### Searching among crystals of space group Pmm2 that contain molybdenum for a wanted formation energy

In this part I wanted to find out which of 12 crystals of space group Pmm2 that contain molybdenum has a formation energy of -0.26 eV/atom, within 0.04 eV/atom. I calculated the formation energy for one candidate at a time with PET-MAD-S 1.6 in UPET 0.3.1. The candidates and their known mean atomic mass are given in the following table.

| candidate | mean atomic mass (u) |
|---|---|
| ZrTiMo2N4 | 48 |
| WMoN2 | 77 |
| TiTaVMoSi8 | 50 |
| Hf2WMoSi4 | 94 |
| WMoSiN | 80 |
| Ti2Mo2CN3 | 43 |
| TaMoN2 | 76 |
| TiMoN2 | 43 |
| Nb3Al2Mo3 | 78 |
| TaWMo2N4 | 77 |
| HfTi2MoN4 | 53 |
| TiTa2MoSi8 | 61 |

Earlier results for crystals of space group Pmm2 that contain molybdenum show that those with a higher mean atomic mass mostly have a higher formation energy. I used this to guide my choice.

1. The search started with TiMoN2, whose formation energy turned out to be -1.26 eV/atom.
2. Because the result was too low, I looked for a higher mean atomic mass and chose WMoSiN at 80 u. I got -0.12 eV/atom.
3. From a linear estimate based on the last two results, the target should lie near a mean atomic mass of 75 u. The closest remaining candidate was TaMoN2, at 76 u, which gave -0.89 eV/atom.
4. The straight line through the two most recent results meets the target at a mean atomic mass of about 79 u. The nearest candidate still left was Nb3Al2Mo3 (78 u), which gave -0.25 eV/atom.

That meets the target of -0.26 eV/atom within the tolerance, so this is the crystal I wanted, found after four runs.